The question addressed was at what share of P replaced by N the mean nearest-neighbour distance of ZrP (rock salt) would be 2.267 Å, with a tolerance of 0.020 Å. It was answered by a series of PET-OMAD-S calculations in UPET. Only the settings 0, 25, 50, 75 and 100 % were accessible to the calculations.

Starting at 75 %, the calculation gave a value of 2.380 Å. The result exceeded the target. With only one run, the direction of change was not yet known, so a further run was made at 25 %, which gave 2.546 Å.

The last step had gone in the wrong direction, so the next run was made on the other side, at 100 %. It gave 2.275 Å. As this was within the tolerance, the search stopped at that point.